I looked for a crystal among 12 crystals that contain molybdenum with a density of 10.21 g/cm³, within 0.20 g/cm³, calculating the density for one candidate at a time with PBEsol in the unnamed plane-wave code. Each candidate's mean atomic mass is known in advance, as shown in the table below.

| candidate | mean atomic mass (u) |
|---|---|
| ZrCr4Mo3N8 (Cm) | 43.69 |
| W2MoSi4Ge2 (Fmm2) | 80.14 |
| Ti2MoN3 (Immm) | 38.95 |
| CaMoO4 (I4_1/a) | 33.34 |
| HfMoN2 (P312) | 75.61 |
| TaWMo2 (Cmm2) | 139.17 |
| ZrNbMo2 (Heusler) | 94.01 |
| Mo2C (CdI2 type) | 67.97 |
| RhMo (R-3m) | 99.43 |
| VMo4Si2Ge (I4/mcm) | 70.44 |
| ZnMoN2 (P-6m2) | 47.34 |
| Cr2WMoSi8 (P-1) | 50.71 |

For crystals that contain molybdenum, earlier calculations show that the density mostly rises with the mean atomic mass: a higher mean atomic mass usually comes with a higher density. This guided my choice.

1. The density of VMo4Si2Ge, the first candidate, is 8.35 g/cm³.
2. Because this is too low, I picked ZrNbMo2 next, with a higher mean atomic mass (94.01 u). The calculation yields 9.16 g/cm³.
3. To raise the result, I turned to RhMo, which has a higher mean atomic mass of 99.43 u. Its result is 11.50 g/cm³.

Based on the results so far and the rule that guided the search, the crystal I was looking for should have a mean atomic mass between 94.01 u and 99.43 u. None of the candidates I had not yet tried falls in that range, so I ended the search after three runs. The closest result was that of ZrNbMo2, with 9.16 g/cm³.